## Finding the strain along [100] under uniaxial stress that gives CuBiS2 (Pnma) the right volume per atom

At what strain along [100] under uniaxial stress does CuBiS2 (Pnma) arrive at a volume per atom of 22.45 Å³, give or take 0.03 Å³? The search below answers this with PBE calculations in VASP. Runs are available at -3, -1.5, 0, +1.5 and +3 % and at no other settings.

To begin with, a run at 0 % gives 22.54 Å³. It is known that stretching a crystal usually gives it more volume. Since the value found so far is too high, the search shifts accordingly to -1.5 %, where the result is 22.37 Å³. No available setting delivers the target of 22.45 Å³ within the tolerance. It lies between the results of the neighbouring settings -1.5 % and 0 %, of which -1.5 % is closer at 22.37 Å³. Drawing a straight line between those two results suggests the target would be met at around -0.8 %.